Which of 14 crystals that contain fluorine has a Fermi velocity of 5.567 ×10⁵ m/s, within 0.200 ×10⁵ m/s? The Fermi velocity is calculated with PBEsol in GPAW, one candidate at a time. The table below collects the volume per atom for every candidate, as found in earlier calculations.

| candidate | structure | volume per atom (Å³) |
|---|---|---|
| Ti2HF | P-4m2 | 11.0 |
| TaTeF2 | P4/mmm | 21.9 |
| TaSF2 | P4/mmm | 19.2 |
| CuF | zinc blende | 13.6 |
| VO2F | P4/mmm | 12.5 |
| Pb2SbF | P4/mmm | 26.8 |
| Hg2AsF | P3m1 | 22.8 |
| Cd2NF | R-3m | 14.1 |
| VTeF2 | P4/mmm | 19.3 |
| CuF | I4/mmm | 11.6 |
| SnBiF | P-6m2 | 21.4 |
| Zr2HF | P-4m2 | 14.0 |
| Ga2SbF | R-3m | 17.8 |
| Co2NF | R3m | 10.8 |

To choose among the candidates, we use what earlier results show for crystals that contain fluorine: a larger volume per atom mostly comes with a higher Fermi velocity.

Candidate 1 is CuF (I4/mmm). The calculation gives 1.916 ×10⁵ m/s. Below the target. Next is VTeF2, with a volume per atom of 19.3 Å³, which is larger. The calculation gives 2.560 ×10⁵ m/s. The value falls short, so the next choice is Pb2SbF, with a larger volume per atom of 26.8 Å³. It comes out at 5.524 ×10⁵ m/s. Since this lies within the tolerance, the search ends with this crystal.